The task is to pick out, among 11 crystals of space group P3m1 that contain carbon, one with a density of 4.240 g/cm³, within 0.200 g/cm³. Each candidate is calculated in turn with PET-OMat-S in UPET 0.3.1. For every candidate, the mean atomic mass is known in advance and given in the following table.

| candidate | mean atomic mass (u) |
|---|---|
| HfCrCN | 64.13 |
| Ti2TaSiC4 | 44.10 |
| Si2SnCO8 | 26.24 |
| Si3Ge2C5 | 28.96 |
| Si2Pb3C3 | 89.23 |
| Ta2W4CN5 | 98.28 |
| Ti3NbAl2C2 | 39.31 |
| TiNb3Mo2C3 | 61.61 |
| Ti4MoAs4C | 59.91 |
| Zr3Ti3C4 | 46.53 |
| ZrAl2W3C2 | 90.09 |

Earlier results for crystals of space group P3m1 that contain carbon offer a useful guide: among them, a higher mean atomic mass mostly goes with a higher density. That pattern shapes the choice of which candidate to try. First in line is Si2Pb3C3, with a calculated density of 7.691 g/cm³. Being too high, the result points towards a lower mean atomic mass, so HfCrCN is tried next. Its mean atomic mass is 64.13 u, and it yields 10.485 g/cm³. The result for HfCrCN does not follow the rule of thumb and ends up further from the target. Clearly the mean atomic mass is not everything, and the search proceeds. Since the value is above the target, the search moves to a crystal with a lower mean atomic mass, namely Si2SnCO8 (26.24 u), which gives 2.456 g/cm³. Drawing a straight line through the two latest results suggests a mean atomic mass of roughly 34.66 u. The nearest remaining candidate is Ti3NbAl2C2, at 39.31 u, which yields 4.597 g/cm³. The value lies above the target. A lower mean atomic mass is needed, and Si3Ge2C5, with 28.96 u, gives 4.313 g/cm³. The search ends with Si3Ge2C5, which gives 4.313 g/cm³, close enough to 4.240 g/cm³, after five runs in all.